For La3AlC (Pm-3m), the biaxial strain in the (001) plane is sought at which the volume per atom amounts to 27.0 Å³, with a tolerance of 0.1 Å³. Calculations with PBE in VASP serve to find it. The settings open to calculation are restricted to -3, -1.5, 0, +1.5 and +3 %.

The search is begun at +1.5 %, where 28.8 Å³ is obtained. Because the current result is too high and stretching a crystal usually gives it more volume, the search proceeds to 0 %. The value found there is 28.2 Å³. A straight line through the last two runs reaches the target at about −3.0 %. The nearest available setting is −3 %, which gives 27.0 Å³. Since this falls within the tolerance, the search is complete, three runs having been made.